The aim is to find the thickness of a film with (0001) faces at which the band gap of Ga2O3 (R-3c) reaches 2.819 eV, to within 0.004 eV. This is determined from calculations with rev-vdW-DF2 in VASP. All structures used here had previously been relaxed with PBEsol. The settings open to calculation are limited to 6.7, 9, 11.2 and 13.5 Å.

The search begins at 9 Å, which gives 2.884 eV.
As the result is too high and the direction is not yet known, a further run is made at 13.5 Å. This gives 2.807 eV.
The results at 9 Å and 13.5 Å bracket the target. A run at 11.2 Å, which lies between them, gives 2.817 eV.
The result is within the tolerance, and no further runs are needed.